We searched for the biaxial strain in the (0001) plane that brought the mean nearest-neighbour distance of SiSn3C2 (P3m1) to 2.113 Å, to within 0.001 Å, using r2SCAN+rVV10 calculations in the unnamed plane-wave code. Only a fixed set of settings was available for the simulations: -2.4, -1.2, 0, +1.2 and +2.4 %.

The first run, at 0 %, gave 2.124 Å.

The value so far was too high. Since stretching a crystal usually moves its atoms apart, the next run used −1.2 %, which gave 2.118 Å.

Fitting a straight line to the last two runs gave an estimate of about −2.2 %. The closest available setting was −2.4 %, and it yielded 2.113 Å.

This matched 2.113 Å closely enough, and the search was complete.